## Finding the biaxial strain in the (0001) plane that gives YB2 (P6/mmm) the wanted minimum optical phonon frequency

I looked for the biaxial strain in the (0001) plane that brings the minimum optical phonon frequency of YB2 (P6/mmm) to 345.2 cm⁻¹, within 0.5 cm⁻¹, using PBE in GPAW 26.7.0. Runs are limited to 0, +0.8, +1.6 and +2.4 %, and no other settings are available.

The first setting tried is 0 %, which gives 347.5 cm⁻¹. That first value was too high, and because it came from the setting at the edge of the range, there's just one direction left to try. +0.8 % came next and gave 346.8 cm⁻¹. A straight-line fit to the last two runs points to about +2.63 %. The nearest setting is +2.4 %, with a result of 337.7 cm⁻¹. With the target bracketed by +0.8 % and +2.4 %, the next setting is +1.6 %, between them. That gives 344.9 cm⁻¹. Good enough, as it's inside the tolerance, and the search ends there.